Here we search for one setting. What biaxial strain in the (0001) plane brings the mean nearest-neighbour distance of In4Sb2AsP (P3m1) to 2.6598 Å? We accept any result within 0.0010 Å. The runs use VASP with r2SCAN. Our choice is limited to -2.25, -1.5, -0.75 and 0 %. Any other setting is outside what we can compute.

Our starting point is 0 %. There the value is 2.6842 Å. We are too high at the moment. Recall that stretching a crystal usually moves its atoms apart. This points us to -0.75 %, which gives 2.6766 Å.

Fit a straight line to the last two points. The target falls at roughly -2.41 %. So we run at -2.25 %, the nearest setting. We get 2.6603 Å. The result lies within the tolerance. The search is over after three runs.